The task is to locate the thickness of a film with (11-20) faces at which Ca2SbCl (P3m1) reaches a mean nearest-neighbour distance of 2.809 Å, with a tolerance of 0.002 Å. Calculations were done with PBEsol in Quantum ESPRESSO. Runs are available only at 4.6, 6.9, 9.2 and 11.4 Å.

First, at 11.4 Å: 2.820 Å.

The first run used the setting at one end of the range, and its value came out too high. Only settings on one side remain, so 9.2 Å is next. It gives 2.810 Å.

Since this is within tolerance, the search ends after two runs.